## AlIr (CsCl type): lattice parameter a controlled by pressure

The target is a lattice parameter a of 2.9922 Å for AlIr (CsCl type), to within 0.0020 Å. The setting varied is pressure, and each run uses PBE in GPAW 26.7.0. Runs exist for 0, 2, 4, 6 and 8 GPa only.

The first run, at 8 GPa, gives 2.9851 Å.

So far the result is too low, and pressure usually shortens the lattice parameters. The search therefore moves to 4 GPa, which gives 3.0006 Å.

On a straight line through the previous two results the target falls at about 6.2 GPa. Running at 6 GPa, the nearest setting, gives 2.9927 Å.

Here the result is close enough to 2.9922 Å to fall within the tolerance, which ends the search.

The runs described above are listed below in the order in which they were made.

| pressure (GPa) | a (Å) |
|---|---|
| 8 | 2.9851 |
| 4 | 3.0006 |
| 6 | 2.9927 |